This search looks among 10 chlorine-doped crystals for one with a maximum gap near the Fermi level of 2.036 eV, within 0.050 eV. Candidates are calculated one by one with PBEsol in the unnamed code.

The table below shows the distance to the site's neighbours for each candidate. The values come from earlier calculations.

```json
[
  {"candidate": "GaN", "crystal structure": "zinc blende", "defect": "Cl-doped, cell of 32 atoms", "mean distance to neighbours (Å)": 2.46},
  {"candidate": "GaP", "crystal structure": "zinc blende", "defect": "Cl-doped, cell of 32 atoms", "mean distance to neighbours (Å)": 2.64},
  {"candidate": "CdGeP2", "crystal structure": "I-42d", "defect": "Cl-doped, cell of 32 atoms", "mean distance to neighbours (Å)": 2.74},
  {"candidate": "CoSbS", "crystal structure": "P2_13", "defect": "Cl-doped, cell of 48 atoms", "mean distance to neighbours (Å)": 2.44},
  {"candidate": "SrTiO3", "crystal structure": "I4/mcm", "defect": "Cl-doped, cell of 40 atoms", "mean distance to neighbours (Å)": 2.30},
  {"candidate": "WSeS", "crystal structure": "–", "defect": "Cl-doped, sheet, cell of 36 atoms", "mean distance to neighbours (Å)": 2.49},
  {"candidate": "Cd4Hg2SeS5", "crystal structure": "Cm", "defect": "Cl-doped, cell of 36 atoms", "mean distance to neighbours (Å)": 2.83},
  {"candidate": "Zn5HgSeS5", "crystal structure": "P3m1", "defect": "Cl-doped, cell of 48 atoms", "mean distance to neighbours (Å)": 2.55},
  {"candidate": "GeO2", "crystal structure": "P4_2/mnm", "defect": "Cl-doped, cell of 24 atoms", "mean distance to neighbours (Å)": 2.28},
  {"candidate": "Hf3TiSe8", "crystal structure": "–", "defect": "Cl-doped, sheet, cell of 36 atoms", "mean distance to neighbours (Å)": 2.63}
]
```

Earlier results for chlorine-doped crystals show a trend. Those with a larger distance to the site's neighbours mostly have a smaller maximum gap near the Fermi level. We use this to guide the choice.

First, Cl-doped WSeS is calculated. The result is 1.550 eV. This is under the target. Next is Cl-doped SrTiO3, with a smaller distance to the site's neighbours of 2.30 Å. The result is 2.042 eV. This matches the target of 2.036 eV. The search stops with this crystal.